Task: find the pressure at which the volume per atom of TiRuO3 (R3c) reaches 9.81 Å³, within 0.02 Å³. Each trial is a PBEsol calculation in Quantum ESPRESSO. Keep in mind that calculations are possible at 0, 2.5, 5 and 10 GPa only.

At 0 GPa, the first run gives 10.00 Å³. So far the result is too high, and it is known that pressure lowers the volume per atom. The search therefore continues with 5 GPa and obtains 9.81 Å³. That is close enough to 9.81 Å³ to lie within the tolerance, so the search stops after two runs.